We want the biaxial strain in the (0001) plane that brings the maximum atomic spin moment of LuFeNiO4 (R3m) to 2.99 μB, allowing 0.01 μB either way. Calculations with PBE in Quantum ESPRESSO 7.5 settle this. We can only run the calculation at 0, +1.2, +2.4 and +3.6 %.

The first run, at +3.6 %, gives 3.05 μB. A first run at the outermost setting gave a value that was too high. The only way to go from there is toward the other end, so we tried +1.2 % next and got 2.87 μB. Drawing a straight line through the last two results puts the target at about +2.8 %. We run at +2.4 %, the closest setting available, and get 2.99 μB. That is inside the tolerance for a target of 2.99 μB, so we stop after three runs.